### Target pressure of CdTe (zinc blende): search over uniaxial strain along z

Sought: the uniaxial strain along z that gives CdTe (zinc blende) a pressure of -0.60 GPa, within 0.08 GPa. All runs were made with PBEsol in the unnamed code. No settings other than -3, -2.5, -2, -1, -0.5, +0.5, +1, +1.5, +2, +2.5 and +3 % were considered in the calculations.

The first run, at +3 %, gives -1.14 GPa. The next run used +1.5 %, which gave -0.59 GPa. This setting was chosen on the side indicated by physics, since stretching a crystal lowers the pressure in it and the preceding value was too low. The target -0.60 GPa is thereby reached within the tolerance, and no further runs were made. An interpolation between the runs gives about +1.527 % for exactly -0.60 GPa.